This study seeks the pressure that brings the lattice parameter b of CrMo3N4 (P-3m1) to 2.804 Å, within 0.003 Å, by means of SevenNet-0 calculations with SevenNet. Calculations could be carried out only at 0, 5, 10 and 15 GPa.

The first run, at 0 GPa, gives 2.840 Å. The value obtained so far is too high. Since pressure usually shortens the lattice parameters, the next run used 10 GPa, which gave 2.812 Å. The straight line through the preceding two runs meets the target at roughly 12.9 GPa. At the nearest available setting, 15 GPa, the result is 2.799 Å. The target of 2.804 Å lies between the results for 10 GPa and 15 GPa, which are neighbouring settings, but neither result falls within the tolerance. The closer of the two is 15 GPa, at 2.799 Å. Linear interpolation between them reaches the target at approximately 13.1 GPa.